On the choice of biaxial strain in the (0001) plane that gives ZnPbSe2 (R-3m) a desired density

We ask what biaxial strain in the (0001) plane brings the density of ZnPbSe2 (R-3m) to 7.92 g/cm³, allowing a deviation of 0.02 g/cm³. The answer is sought through calculations with revPBE+D3(BJ) in CP2K 2026.2. Runs are possible at no settings other than -3.6, -2.4, -1.2 and 0 %, so the question can be answered only to within the spacing of this set.

We begin at 0 %, where the calculation gives 7.77 g/cm³. It is known that stretching a crystal usually lowers its density. With the current value too low, this fixes the side on which the search must continue, and the run with -2.4 % returned 7.98 g/cm³. Taking the last two results as lying on a straight line gives an estimate of about -1.7 % for the target. The closest setting available is -1.2 %, where the calculation gives 7.87 g/cm³. The search ends without a setting that meets the tolerance. The neighbouring settings -2.4 % and -1.2 % give results on either side of 7.92 g/cm³, but neither lies close enough to it. The nearer of the two is -1.2 %, with 7.87 g/cm³, and a straight line between the two results reaches 7.92 g/cm³ at about -1.7 %.

The table below summarises the full sequence of runs just described, from the first to the last.

```
strain (%)  density (g/cm³)
0                      7.77
-2.4                   7.98
-1.2                   7.87
```